**Finding the share of Se replaced by S that gives GeSnSe4 (P2/m) the wanted volume per atom**

I want to find the share of Se replaced by S at which GeSnSe4 (P2/m) has a volume per atom of 22.71 Å³, to within 0.10 Å³. The runs use PBE+D3(BJ) in VASP. Runs are possible only at the following settings: 0, 25, 50, 75 and 100 %.

The run at 100 % comes out at 20.92 Å³. The starting point was the extreme setting, and the value it produced was too low. Because no setting lies further out, the remaining candidates are all on one side. Running 75 % gives 21.80 Å³.

A linear estimate from the last two points puts the target near 49 %. I run at 50 %, the closest setting, and get 22.65 Å³. The target of 22.71 Å³ is now met within the tolerance, so the search ends after three runs.

The runs described so far are listed below in the order in which they were done.

| share replaced (%) | volume per atom (Å³) |
|---|---|
| 100 | 20.92 |
| 75 | 21.80 |
| 50 | 22.65 |